# The pressure at which SnO (Cmc2_1) reaches the wanted lattice parameter a

The lattice parameter a of SnO (Cmc2_1) should come to 4.5933 Å, within 0.0008 Å. I searched for the pressure that does this, using PBE+D3(BJ) in VASP. The calculations can only be done at 0, 0.5, 1 and 2 GPa, so those are the values to pick from.

First I tried 0 GPa. The result was 4.5853 Å. The value from the first run was too low, and that run already used an extreme setting. So the search can only go one way. 0.5 GPa comes next and gives 4.5891 Å.

A straight line through the last two runs reaches the target at about 1.05 GPa. The nearest available setting is 1 GPa. It gave 4.5912 Å. Still short of the target, though the direction was right. I tried 2 GPa next. The result was 4.5951 Å. Neither 1 GPa nor 2 GPa is within the tolerance, though 4.5933 Å lies between their results. They are neighbours, so nothing is left to try. The nearer one is 2 GPa, at 4.5951 Å. A linear estimate gives about 1.54 GPa.